**Finding the biaxial strain in the (001) plane that gives SrTi2PbO6 (I-42m) the wanted in-plane stress**

To find the biaxial strain in the (001) plane that brings the in-plane stress of SrTi2PbO6 (I-42m) to 1.5 GPa, within a tolerance of 0.3 GPa, a sequence of PET-OMAD-S calculations was run with UPET 0.3.1. Because runs can be performed only at -1, -0.5, +0.5 and +1 %, the discussion that follows is confined to these settings.

At −1 %, the initial calculation yields −3.1 GPa. The result so far was too low, and since more stretching needs more tensile stress, the next run used −0.5 %, which gave −1.6 GPa. Drawing a straight line through the last two points suggests roughly +0.53 %, so the run is made at the nearest setting, +0.5 %, which yields 1.3 GPa. The result is therefore close enough to the target, and the search concluded after three runs.